### Choice of biaxial strain in the (0001) plane for a required band gap in Al6GaSb2As5 (R3m)

This memo tracks a search on Al6GaSb2As5 (R3m). The biaxial strain in the (0001) plane is varied until the band gap is 0.520 eV within 0.007 eV. All runs use r2SCAN in VASP 6.6.1. Geometry relaxation was done with a different method, PBEsol, before these calculations. The calculations cover -1.6, -0.8, 0, +0.8 and +1.6 %. No other settings are available.

We begin at −1.6 % and get 0.582 eV. Too high on the first run, which used an end setting. The remaining settings all lie on one side. Next: −0.8 %. Result: 0.553 eV.

A linear estimate puts the target near +0.11 %. The run at 0 %, the nearest available, gives 0.521 eV. The result is close enough to 0.520 eV. The search ends here, after three runs.